# Identification of a crystal with a specified Young's modulus among crystals of space group Cmm2 that contain tungsten

Among 8 crystals of space group Cmm2 that contain tungsten, a crystal with a Young's modulus of 308.5 GPa (tolerance 4.0 GPa) was sought. Each candidate was calculated in turn with MACE-MPA-0 in MACE. Previously calculated formation energies of the candidates are listed below.

| candidate | formation energy (eV/atom) |
|---|---|
| TaW2Mo3 | −0.0443 |
| NbW2MoC4 | −0.1216 |
| Zr2V3W4Mo | 0.0610 |
| TaWMo2 | −0.0726 |
| Ta2NbW3 | −0.0226 |
| Ta2ReW3 | −0.0385 |
| Fe3Co2Ni2W | 0.0248 |
| FeCo2Ni2W3 | 0.0492 |

The choice was guided by earlier results for crystals of space group Cmm2 that contain tungsten, among which a higher formation energy mostly went with a lower Young's modulus.

1. A first calculation for Zr2V3W4Mo returned 197.7 GPa.
2. With the result too low, the search moved to a lower formation energy: Ta2ReW3 (−0.0385 eV/atom), which gave 306.2 GPa.

The result met the target of 308.5 GPa within the tolerance, so this was the crystal being sought.